Goal: find the thickness of a film with (10-10) faces at which the density of states near the Fermi level of ThRh2 (P6_3/mmc) reaches 1.01 states/eV per atom, within 0.02 states/eV per atom. We run PBEsol calculations in the unnamed plane-wave code. We can run the calculations only at 4, 8.1, 12.1 and 16.2 Å.

We start at 12.1 Å and get 0.62 states/eV per atom. Too low so far, and the direction is unclear from a single run. We add a run at 4 Å: 1.00 states/eV per atom. The value is close enough to 1.01 states/eV per atom, so the search closes after two runs.